Finding the strain along [001] under uniaxial stress at which MnAlFeSb (P2_1) reaches a target volume per atom

Using SevenNet-0 in SevenNet 0.13.0, we search for the strain along [001] under uniaxial stress at which the volume per atom of MnAlFeSb (P2_1) equals 14.738 Å³ within 0.020 Å³. Keep in mind that runs exist for -3, -1.5, 0, +1.5 and +3 % only.

At 0 %, the first calculation gives 14.651 Å³. We move to +3 %, since the value so far is too low and stretching a crystal usually gives it more volume. This run gives 14.832 Å³. A linear estimate based on the last two runs points to about +1.4 %. We take the nearest available setting, +1.5 %, which gives 14.741 Å³. That is close enough to the target of 14.738 Å³, and we stop after three runs.